# Which of the crystals of three elements has the wanted elastic constant C12

Which crystal, of 9 crystals of three elements, reaches an elastic constant C12 of 40 GPa, within 4 GPa? Candidates are calculated singly with PBEsol in the unnamed code.

From earlier calculations, the volume per atom is known for every candidate:

```
candidate	volume per atom (Å³)
GaCuS2 (R-3m)	18.953
TaAl2Cu (P4/mmm)	14.549
BaNiIr2 (R3m)	22.028
Cd2PCl (R3m)	27.203
TiAl2Pt (P4/mmm)	15.044
CdSn4S5 (I4)	23.039
HfTaN (P4/nmm)	14.168
Hf3AlC2 (P6_3/mmc)	14.979
Mg3Sn2S2 (R-3m)	22.140
```

Earlier results for crystals of three elements show that those with a larger volume per atom mostly have a lower elastic constant C12. This guides the choice of candidate.

1. Starting with Hf3AlC2 gives 80 GPa.
2. Since the value is too high, GaCuS2 is tried next for its larger volume per atom of 18.953 Å³. It gives 37 GPa.

The result lies within the tolerance, so this is the crystal being sought.